Finding the strain along [100] under uniaxial stress that gives Rb2CaHfSe4 (C2/m) a chosen volume per atom

Here the task is to find the strain along [100] under uniaxial stress that brings the volume per atom of Rb2CaHfSe4 (C2/m) to 30.21 Å³, with a tolerance of 0.03 Å³. The runs are done with PBE in GPAW. For this question I work with the settings 0, +1.2, +2.4 and +3.6 % only, because those are the ones at which a run can be done.

Starting at 0 %, I find 29.85 Å³. I have a value that is too low. Because stretching a crystal usually gives it more volume, the next setting to try is +1.2 %, and it yields 30.04 Å³.

A linear estimate based on the last two runs points to about +2.3 %. At +2.4 %, the nearest available setting, the result is 30.23 Å³. The result lies within the tolerance of the target, so I am done after three runs.